This search goes through 8 crystals that contain gallium, one at a time, until one shows a band gap of 2.6 eV within 0.1 eV. Method: revPBE in SIESTA. The candidates, with mean nearest-neighbour distance as known from earlier calculations:

| candidate | structure | mean nearest-neighbour distance (Å) |
|---|---|---|
| AlGa5Bi6 | Cm | 2.82 |
| GaSb | zinc blende | 2.73 |
| AlGa5Sb6 | Cm | 2.72 |
| ScAlGaInO6 | Cm | 1.90 |
| AlGa5N6 | Cm | 1.96 |
| Ga2SbAsP2 | Imm2 | 2.51 |
| AlGa5P6 | Cm | 2.41 |
| AlGa5As6 | Cm | 2.52 |

Guide for the choice: in earlier results for crystals that contain gallium, mean nearest-neighbour distance and band gap mostly move in opposite directions, a larger mean nearest-neighbour distance with a smaller band gap.

AlGa5N6 is calculated first and gives 2.0 eV. Since the value is too low, ScAlGaInO6 is tried next for its smaller mean nearest-neighbour distance of 1.90 Å. It gives 2.6 eV. That matches the target of 2.6 eV within the tolerance. Search done after two runs.